At which strain along [11-20] under uniaxial stress does the density of ZnS (P6_3mc) come to 4.166 g/cm³, within 0.005 g/cm³? Calculations with r2SCAN, performed in VASP, are used to answer this. Only the following settings can be evaluated: -3, -1.5, 0, +1.5 and +3 %.

At -3 %, the initial run gives 4.195 g/cm³.

At this stage the result is too high. It is known that stretching a crystal usually lowers its density. The search therefore moves to -1.5 %, where the value is 4.165 g/cm³. This is within the tolerance of the target, and the search ends.